**Adjusting biaxial strain in the (100) plane to reach a chosen strain normal to the plane in Y2GaInN4 (P-42m)**

This search looks for the biaxial strain in the (100) plane at which Y2GaInN4 (P-42m) reaches a strain normal to the plane of -1.053 %, within 0.200 %. I ran the calculations with PBE in VASP 6.6.1. Only the settings -1.5, -0.75, +0.75 and +1.5 % are open to me for calculations.

At +1.5 %, the first result was -2.170 %.

At this point the result is too low. I know that a crystal that is stretched in a plane usually gets thinner across it, so the next setting to try is -0.75 %. It gave 1.019 %.

From a straight line through the last two runs I expected the target near +0.71 %. The run at +0.75 %, the nearest setting, gave -1.062 %.

The result lies within the tolerance of the target, so no further runs are needed.